**Crystals that contain aluminium: search for a crystal with the required effective hole mass**

The objective was an effective hole mass of 1.012 mₑ, within 0.090 mₑ, from one of 12 crystals that contain aluminium. Candidates were calculated one after another in Quantum ESPRESSO 7.5 with PBE. Values of minimum direct gap for all candidates, taken from previous calculations, were as follows.

| candidate | minimum direct gap (eV) |
|---|---|
| AlGaS3 (R3c) | 1.51 |
| AlGa2InS6 (R3) | 0.95 |
| MgAl2O4 (spinel) | 5.12 |
| AlGa2As2P (I-4m2) | 1.08 |
| Al3Ga2As5 (I-4m2) | 0.99 |
| Sc3Al2N5 (C2/m) | 1.45 |
| CaZrAl2O6 (R32) | 3.70 |
| YAlO3 (R-3c) | 5.11 |
| Al3GaIn2N6 (P3m1) | 0.81 |
| LiAlF4 (R-3m) | 6.74 |
| GaAlN2 (P-6m2) | 1.70 |
| InAlN2 (P4/mmm) | 2.11 |

Previous results for crystals that contain aluminium had shown that a larger minimum direct gap was mostly accompanied by a larger effective hole mass, and the next pick was based on this.

A first calculation for GaAlN2 returned 0.422 mₑ.

Since the value fell short of the target, CaZrAl2O6 was chosen for its larger minimum direct gap of 3.70 eV. The result was 1.002 mₑ.

The result met the target of 1.012 mₑ within the tolerance, so this was the crystal being sought.